Which of the crystals that contain chlorine has the wanted minimum direct gap

I looked for a crystal among 10 crystals that contain chlorine whose minimum direct gap is 8.142 eV, allowing 0.200 eV either way, using HSE06 in VASP on one candidate at a time. Before these calculations I relaxed the structures with r2SCAN+D3(BJ). I already have the mean atomic mass for all candidates, as follows.

```
candidate  structure  mean atomic mass (u)
CuBiSeCl2       Cmcm                 84.48
MgCl2           Pmma                 31.74
LiBiSCl2        Cmcm                 63.78
HgCl          I4/mmm                118.02
CaMg2Cl6        C2/m                 33.49
CuBiCl2O        Cmcm                 71.89
CdCl2           R-3m                 61.10
ScCl3            R-3                 37.83
CuBiTeCl2       Cmcm                 94.21
BeCl2           Ibam                 26.64
```

For crystals that contain chlorine, earlier results suggest that the minimum direct gap is mostly smaller when the mean atomic mass is higher. I pick the next candidate with this in mind. For ScCl3, the first candidate, I get 5.396 eV. To bring the value up I go to a lower mean atomic mass: BeCl2 at 26.64 u gives 8.128 eV. That matches the target of 8.142 eV, so the search ends here after two runs.